**A crystal with the target effective hole mass among crystals that contain aluminium**

The aim of this search is an effective hole mass of 0.59 mₑ within 0.06 mₑ among 12 crystals that contain aluminium. The effective hole mass of each candidate was calculated individually with PBEsol in GPAW.

Each candidate's minimum direct gap was already available from earlier calculations. I list them here.

```
candidate      structure  minimum direct gap (eV)
AlGaCu2Te2Se2         C2                     0.42
AlIn2As3              Cm                     0.30
YAlN2             P4/mmm                     0.52
Al3InSb2As2         Amm2                     0.30
Hf2NbAlO8           Cmm2                     2.50
AlGaCdTe4            I-4                     1.48
Sc2AlIn3N6          C2/m                     2.08
NbAlSn2O6           Amm2                     1.45
ZnAl2S4           spinel                     2.38
AlInAg2Te4           I-4                     0.58
AlCuMo2O8             P2                     0.66
Al2GaBAs4          P-42m                     0.94
```

I picked the next candidate using a trend seen in earlier results for crystals that contain aluminium, where those with a larger minimum direct gap mostly also have a larger effective hole mass.

The effective hole mass of AlGaCdTe4, the first candidate, is 0.25 mₑ. Because this is too low, I picked Sc2AlIn3N6 next, with a larger minimum direct gap (2.08 eV). The calculation yields 0.54 mₑ. That is within the tolerance of the target, and I stopped the search at this crystal.